Among 14 crystals that contain antimony, we seek one whose minimum direct gap is 2.26 eV, within 0.20 eV. Calculations with mBJ in VASP 6.6.1 check the candidates one at a time. Before these calculations, the structures had been relaxed with PBEsol. We already know the mean atomic mass of all candidates. Here it is.

| candidate | structure | mean atomic mass (u) |
|---|---|---|
| Sr2GaSbO6 | P4/mbm | 46.27 |
| LuPtSb | half-Heusler | 163.94 |
| In4Sb3As | P-43m | 112.44 |
| ScNiSb | half-Heusler | 75.14 |
| SnSb2O6 | P-31m | 50.91 |
| SrSb2O6 | P-31m | 47.46 |
| Sn2Pb4Sb2O13 | Imm2 | 72.27 |
| BaSb2O6 | P-31m | 52.98 |
| Ga4SbAs2P | P-42m | 72.68 |
| In5SbP4 | I-4 | 81.98 |
| CaSb2O6 | P-31m | 42.18 |
| Ga4SbAs3 | Cm | 78.18 |
| Al5InSb6 | Pm | 81.69 |
| GaInSbAs | Pmm2 | 95.31 |

Earlier results for crystals that contain antimony show a pattern. Those with a higher mean atomic mass mostly have a smaller minimum direct gap. This guides the choice of the next candidate. For Ga4SbAs3, the first candidate, the minimum direct gap is 0.79 eV. The result is below the target. We turn to a crystal with a lower mean atomic mass: SnSb2O6, at 50.91 u. Its result is 2.22 eV. So the search has found its crystal. It took two runs.